Locating a wanted minimum direct gap among crystals that contain selenium

Among 12 crystals that contain selenium, one with a minimum direct gap of 2.19 eV within 0.07 eV is the goal. We compute the minimum direct gap candidate by candidate with AM05 in Elk. All calculations start from structures that r2SCAN had already relaxed.

Each candidate's mean atomic mass is known in advance, as the following table shows.

```
candidate,structure,mean atomic mass (u)
Mg2Hg2SeS3,P3m1,78.1
CdSe,zinc blende,95.7
ZnCdSeS,Pmm2,72.2
Sr2SeS,P4/mmm,71.6
CdPbSeS,Pmm2,107.7
Zn2Hg2SeS3,P3m1,88.4
Ca2SeS,P4/mmm,47.8
ZnSe,zinc blende,72.2
Rb2Se,antifluorite,83.3
CdSe,wurtzite,95.7
Ca2MgSe3,P-3m1,56.9
Be2Hg2SeS3,P3m1,74.3
```

For crystals that contain selenium, earlier results link a higher mean atomic mass to a smaller minimum direct gap in most cases, and the search relies on this link.

The first candidate is Mg2Hg2SeS3, and its minimum direct gap is 0.56 eV. Since the value is too low, the search moves to Ca2SeS, whose mean atomic mass is lower at 47.8 u. Its result is 2.13 eV. This matches the target of 2.19 eV, and the search stops after two runs.